One at a time, 9 crystals that contain selenium are calculated with rev-vdW-DF2 in Quantum ESPRESSO 7.5 until one gives a minimum direct gap of 0.261 eV within 0.040 eV. For each candidate, the mean nearest-neighbour distance from earlier calculations is shown below.

```
candidate,mean nearest-neighbour distance (Å)
BSe (P-3m1),1.892
WMoSe4 (P-3m1),2.540
As2Te2Se (R-3m),2.833
BiSbTe2Se (Cm),2.994
MoTeSe (P-3m1),2.607
GePbSeS (Pmn2_1),2.730
Mo2Te3Se (P2_1/m),2.636
Mo2Se3S (Pmn2_1),2.473
SbSeI (Pnma),2.830
```

Earlier results for crystals that contain selenium indicate that those with a larger mean nearest-neighbour distance mostly have a smaller minimum direct gap, which is used to guide the search.

1. Starting with WMoSe4 yields 1.269 eV.
2. Since the value is too high, BiSbTe2Se is tried next, having a larger mean nearest-neighbour distance of 2.994 Å. It yields 0.263 eV.

This crystal is the one sought, and the search ends after two runs.